The question addressed here was at which biaxial strain in the (0001) plane the density of Sb2Te2Se (R-3m) would equal 6.34 g/cm³ to within 0.01 g/cm³. It was answered with PBE+D3(BJ) calculations in VASP. The grid of settings comprised 0, +0.75, +1.5 and +2.25 % only.

The first run, at +1.5 %, gave 6.38 g/cm³.

The result was too high. It is known that stretching a crystal usually lowers its density. The search therefore moved to +2.25 %, and this run gave 6.34 g/cm³.

This was within the tolerance, and the search ended.